Density of CuSbC2O6 (R-3) as a function of pressure

This section finds the pressure giving CuSbC2O6 (R-3) a density of 4.60 g/cm³, within 0.01 g/cm³, using PET-MAD-S 1.6 calculations in UPET. The data set contains runs at 0, 1.5, 3 and 4.5 GPa and at no other settings.

The first run, at 0 GPa, gives 4.52 g/cm³. Value so far: too low. Physically, pressure raises the density. The search therefore moves to 1.5 GPa, with the result 4.60 g/cm³. That lies within the tolerance, so no further runs are made.